Which of the crystals of space group P4/mmm has the wanted density

Calculations in VASP with PBEsol give the density of one candidate at a time. The search covers 10 crystals of space group P4/mmm. The target is 9.69 g/cm³, within 0.30 g/cm³.

The table lists the known mean atomic mass of each candidate:

| candidate | mean atomic mass (u) |
|---|---|
| BaZrPb6 | 184.0 |
| YScAs2 | 70.9 |
| Sc6ZnInC2 | 47.4 |
| La2TiCoO6 | 48.1 |
| NaLaTa2O6 | 62.0 |
| ZrHf3C4 | 84.3 |
| LaMnAg2 | 102.4 |
| NiAgIr2 | 137.8 |
| ScVZn2 | 56.7 |
| SrCaTi2O6 | 31.9 |

For crystals of space group P4/mmm, earlier results help. When the mean atomic mass is higher, the density is mostly higher as well. The choice follows this trend. First up: YScAs2, with a density of 5.37 g/cm³. This falls short. A higher mean atomic mass should help, so NiAgIr2 is tried. Its mean atomic mass is 137.8 u, its result 16.57 g/cm³. By a straight line through the last two points, the target needs a mean atomic mass near 96.7 u. LaMnAg2 is closest, at 102.4 u, and gives 8.39 g/cm³. After three runs, no match has turned up. The guiding rule, together with these results, places the wanted mean atomic mass between 102.4 u and 137.8 u. No candidate left to try lies inside that window. Of all the crystals computed, LaMnAg2 came nearest, with 8.39 g/cm³.